The question is at which pressure the volume per atom of Ti2AlBiO6 (P4/mmm) reaches 11.344 Å³, within 0.030 Å³. I approached it with PBEsol calculations in VASP 6.6.1. Please keep in mind that only 0, 2.5, 5, 7.5 and 10 GPa can be computed. Intermediate settings are not accessible.

At 10 GPa, the calculation gives 11.173 Å³.
At this point the result is too low. It is known that pressure lowers the volume per atom, so the search moves to 5 GPa. This gives 11.428 Å³.
Drawing a straight line through the two most recent points puts the target near 6.6 GPa, so the next run is at 7.5 GPa, the closest setting available, and it yields 11.297 Å³.
Between 5 GPa and 7.5 GPa, two adjacent settings, the result passes the target of 11.344 Å³, but neither lies within the tolerance. The search therefore concludes without a match. The nearest result is that of 7.5 GPa, at 11.297 Å³, and a straight line between the two results suggests the target would be reached at approximately 6.6 GPa.